### Searching crystals of the Cu3Au type for a wanted shear modulus

The task here is to pick out, from 10 crystals of the Cu3Au type, one with a shear modulus of 154.1 GPa to within 5.0 GPa. The shear modulus is calculated one crystal after another, using optB88-vdW in VASP 6.6.1. From earlier calculations, the mean nearest-neighbour distance of each candidate is already known:

\begin{tabular}{lr}
\hline
candidate & mean nearest-neighbour distance (Å) \\
\hline
FeCo3 & 2.494 \\
Co3W & 2.538 \\
YSn3 & 3.340 \\
YAl3 & 3.017 \\
TaIr3 & 2.780 \\
YGa3 & 3.024 \\
YIn3 & 3.282 \\
HfIr3 & 2.808 \\
AlCo3 & 2.519 \\
Fe3As & 2.606 \\
\hline
\end{tabular}

Guide for the choice: in earlier results for crystals of the Cu3Au type, those with a larger mean nearest-neighbour distance mostly have a lower shear modulus.

The first run is for TaIr3: 203.4 GPa.

That's too high, so next is a crystal with a larger mean nearest-neighbour distance: YAl3, at 3.017 Å. It gives 55.4 GPa.

The last two results, joined by a straight line, point to a mean nearest-neighbour distance of about 2.859 Å. Among the candidates left, HfIr3 is nearest, with 2.808 Å, and gives 152.3 GPa.

That is the one. Finished after three runs.